Tuning the density of Nb2TeSe2S (P3m1) by biaxial strain in the (0001) plane

We look for the biaxial strain in the (0001) plane that brings the density of Nb2TeSe2S (P3m1) to 6.42 g/cm³, within 0.01 g/cm³, calculating each setting with PBE+D3(BJ) in GPAW 26.7.0. We can only run the calculations at -0.5, 0, +0.5 and +1 %.

At 0 %, the first result is 6.47 g/cm³.

Because stretching a crystal usually lowers its density and the current value is too high, the next setting to try is +0.5 %. This yields 6.42 g/cm³. The result matches the target within the tolerance, so we stop here.